# Screening films with (110) faces for a prescribed ionisation energy

Among 11 films with (110) faces, one is to be found whose ionisation energy equals 5.111 eV within a tolerance of 0.200 eV. The candidates are calculated one after another, with HSE06@PBE in GPAW. Prior to these calculations, each crystal structure was relaxed with PBEsol. Earlier calculations give the band gap of the candidates, which is tabulated below.

```
candidate        crystal structure                    film  band gap (eV)
GaP(110)               zinc blende                   3.9 Å            2.6
LiAsSe2(110)                  C2/m                  16.2 Å            0.5
Ga2InN3(110)                Cmc2_1                   9.9 Å            2.1
SnSiO4(110)                 C222_1                   5.1 Å            4.4
LiCl(110)                        –  7 Å, Li at the surface            6.4
TlBr(110)                rock salt                  13.9 Å            3.1
NaLiAl2Se4(110)             C222_1                  13.2 Å            3.4
Lu2Si2O7(110)                 C2/m                  15.8 Å            6.0
MgCdSe2(110)                Pmn2_1                   7.6 Å            1.9
Cs2SiF6(110)                 Fm-3m                  12.5 Å            8.6
AlSb(110)              zinc blende                  13.1 Å            1.2
```

The selection is guided by earlier results for films with (110) faces, in which a larger band gap mostly accompanies a higher ionisation energy. The first candidate chosen is TlBr(110). Its ionisation energy is calculated as 5.771 eV. A value above the target calls for a crystal with a smaller band gap. The choice falls on Ga2InN3(110) (2.1 eV), which yields 6.241 eV. For Ga2InN3(110), the value departs from the target instead of approaching it, which shows that the band gap is not the only factor. The search goes on. Since the result exceeds the target, the next candidate should have a smaller band gap. LiAsSe2(110) is chosen (0.5 eV), and 5.251 eV is obtained. The crystal sought has thus been found, after three runs.